I looked for the biaxial strain in the (001) plane at which ZrFe2Si2 (I4/mmm) has a mean nearest-neighbour distance of 2.397 Å, allowing 0.002 Å either way, and used rev-vdW-DF2 in CP2K for every run. Runs can be done at -2.4, -1.2, 0, +1.2 and +2.4 % and at no other setting.

The search began at 0 %, with a result of 2.377 Å. At this point the result was too low. It is known that stretching a crystal usually moves its atoms apart, and that told me which side to search on. The next setting was +2.4 %, with a result of 2.396 Å. Since this lies within the tolerance, no further runs were needed. The search took two runs in total.